Calculations with SevenNet-0+D3(BJ) in SevenNet are used to find the strain along [0001] under uniaxial stress at which K2CO3 (P6_3/mmc) has a uniaxial stress of 0.530 GPa, to within 0.050 GPa. Calculations are available for -3, -1.5, +1.5 and +3 % only.

A first run at -1.5 % gives -0.271 GPa. So far the value is too low. +3 % is tried next, since more stretching needs more tensile stress. It gives 0.537 GPa. This result lies within the tolerance, so no further runs are made.